**Matching a set value of volume per atom in a screen of crystals of space group Pm**

The search concerned 12 crystals of space group Pm. A volume per atom of 11.750 Å³, with a tolerance of 0.700 Å³, was to be found, and the candidates were calculated one at a time at the PET-MAD-S 1.6 level with UPET. Known values of the mean atomic mass for the candidates are listed as follows.

```
candidate,mean atomic mass (u)
Si3Ge5,55.93
AlIn2Sb2As,95.84
Cu4BiAs2PS4,64.35
Sn2Pb2TeSeS2,115.31
In8Sb3N5,84.62
Mg4ClF7,22.14
Y4AlGaIn4N10,52.58
Ti3TaSi3Ge,60.18
Sc4AlGaIn4N10,43.79
NbW2MoSi6Ge2,72.53
GaIn3P4,67.26
ZrTiH2,35.28
```

In earlier results for crystals of space group Pm, candidates with a higher mean atomic mass mostly showed a larger volume per atom as well. The search is directed accordingly.

Sn2Pb2TeSeS2 was calculated first, yielding a volume per atom of 29.463 Å³.

Since the last result was too high, a candidate with a lower mean atomic mass was taken. For Y4AlGaIn4N10 (52.58 u), 12.712 Å³ was obtained.

A linear estimate from the last two results indicated a mean atomic mass of about 48.98 u. The nearest remaining candidate, Sc4AlGaIn4N10 (43.79 u), yielded 11.283 Å³.

This crystal meets the tolerance and is recorded as the result of the search, which required three runs.